The aim was to find the pressure for which the lattice parameter b of Zr2TiO6 (Immm) equals 4.9879 Å to within 0.0020 Å. To this end, PBE calculations were run with the unnamed code. No runs can be carried out except at 0, 1.5, 3 and 6 GPa.

A first calculation was made at 0 GPa, yielding 5.0279 Å.

So far the result is too high. It is known that pressure usually shortens the lattice parameters. Accordingly, 3 GPa is chosen as the next setting, and 5.0076 Å is obtained.

Drawing a straight line through the last two points yields about 5.9 GPa for the target. The next run was therefore performed at 6 GPa, giving 4.9884 Å.

This lies within the tolerance, and the search is ended.